## Target defect formation energy among hafnium vacancies

Target: defect formation energy of 5.70 eV (tolerance 0.60 eV). Candidates: 9 hafnium vacancies. Method: PBEsol, VASP, one candidate per run.

The table lists the maximum shift of a host atom of every candidate, taken from earlier calculations.

```
candidate  crystal structure                                                                  defect  max. shift of a host atom (Å)
ZrHf2NbO8               Amm2                                            Hf vacancy, cell of 23 atoms                           1.03
ZrHf2TiO8              P-42m                                            Hf vacancy, cell of 23 atoms                           0.29
ZrHfSi2               Pmn2_1                                            Hf vacancy, cell of 31 atoms                           0.12
Ba2Hf7O16                R-3                              Hf vacancy (6-fold site), cell of 24 atoms                           0.24
Hf3Ge2                P4/mbm                              Hf vacancy (4-fold site), cell of 29 atoms                           0.18
HfIN                       –                                     Hf vacancy, sheet, cell of 23 atoms                           0.19
ZrHf2SnO8               Pmmm                              Hf vacancy (site 2 of 2), cell of 23 atoms                           0.46
HfB2                  P6/mmm  Hf vacancy, +1.6% biaxial strain in the (0001) plane, cell of 23 atoms                           0.02
HfO2                P4_2/nmc                                            Hf vacancy, cell of 23 atoms                           0.27
```

Earlier results for hafnium vacancies show that those with a larger maximum shift of a host atom mostly have a higher defect formation energy. This guides the choice of candidates. For the Hf vacancy in ZrHf2TiO8, the first candidate, the calculation gives 17.29 eV. Since the value is above the target, the Hf vacancy in HfB2 is chosen for its smaller maximum shift of a host atom (0.02 Å). Result: 6.02 eV. This is the crystal being searched for, and the search ends.